To identify, among 13 crystals of space group Amm2, a crystal with a density of 5.766 g/cm³ to within 0.200 g/cm³, PBE calculations in VASP are carried out for one candidate after another. For each candidate, the mean atomic mass is available beforehand, as shown below.

| candidate | mean atomic mass (u) |
|---|---|
| RbH3 | 22 |
| ScAl4N | 28 |
| BF | 15 |
| RbTl2N | 127 |
| TiTaSi4 | 57 |
| Ga4PN3 | 44 |
| SrMg6Si | 33 |
| NbFe2N3 | 41 |
| LiH5 | 2 |
| Al3BP4 | 27 |
| MgO | 20 |
| Zr2PdSi4Ge | 59 |
| MoSi4 | 42 |

For crystals of space group Amm2, previous results indicate that the density tends to be higher when the mean atomic mass is higher. This tendency informs which candidate is tried.

The calculation for SrMg6Si, the first candidate, yields 2.162 g/cm³.

To raise the result, a candidate with a higher mean atomic mass is needed, and RbTl2N (127 u) is calculated next, giving 5.829 g/cm³.

The target of 5.766 g/cm³ is matched to within the tolerance, and the search among the crystals stops here.